### The maximum atomic spin moment of Mn2HgIr4Ge (R-3m) as the biaxial strain in the (0001) plane is varied

At which biaxial strain in the (0001) plane does the maximum atomic spin moment of Mn2HgIr4Ge (R-3m) come to 3.43 μB, within 0.01 μB? We answered this with PBE calculations in GPAW. Only -3, -1.5, 0, +1.5 and +3 % are available as settings for the runs.

A first calculation at +1.5 % yields 3.40 μB. This is too low. To find the direction, we made a second run at 0 %, which gives 3.36 μB.

The linear estimate is +2.6 %. The nearest setting we can use is +3 %. It gives 3.44 μB. This is within the tolerance, and the search ends.